Calculations with r2SCAN, performed in GPAW, are used to locate the strain along [100] under uniaxial stress at which Al5AsP4 (Imm2) has a volume per atom of 20.93 Å³, within 0.02 Å³. Within this study, a crystal can be computed at -3, -2, -1 and 0 % only.

At 0 %, the starting point, the calculation returns 21.03 Å³. It is well established that stretching a crystal usually gives it more volume. As the current result was too high, the setting −1 % was the sensible next choice, and it returned 20.92 Å³. With this result inside the tolerance, the search is complete after two runs. Between the runs, the value should pass through exactly 20.93 Å³ at approximately −0.91 %.